# The strain along [0001] under uniaxial stress that gives Mn3Ge (P6_3/mmc) a chosen volume per atom

Calculations with r2SCAN, run in VASP 6.6.1, were used to find the strain along [0001] under uniaxial stress that brings the volume per atom of Mn3Ge (P6_3/mmc) to 14.13 Å³, allowing a deviation of 0.01 Å³. Calculations for this entry are available only at -0.75, 0, +0.75 and +1.5 %.

At 0 %, the starting point, the calculation yields 14.15 Å³. The value so far is too high, and since stretching a crystal usually gives it more volume, the next setting to try is −0.75 %, which gives 14.09 Å³. Between the neighbouring settings −0.75 % and 0 % the result passes the target of 14.13 Å³, but neither of them lands within the tolerance. The best available is 0 %, which gives 14.15 Å³, and a straight line drawn between the two results meets the target at about −0.25 %.